This memo describes a search for the share of Ga replaced by Al at which GaInAsP (I2_12_12_1) has a volume per atom of 23.961 Å³, with a tolerance of 0.004 Å³. The calculations use PBEsol in VASP. Only the following settings can be evaluated: 0, 25, 50, 75 and 100 %.

The first run, at 50 %, gives 23.979 Å³. With the value too high and only one run available, the correct direction is unknown. A run at 0 % gives 23.936 Å³. Drawing a straight line through the two most recent results gives an estimate of about 29 %. At 25 %, the nearest setting available, the value is 23.960 Å³. With 23.960 Å³ at 25 %, the result lies within the tolerance, and the search is concluded after three runs.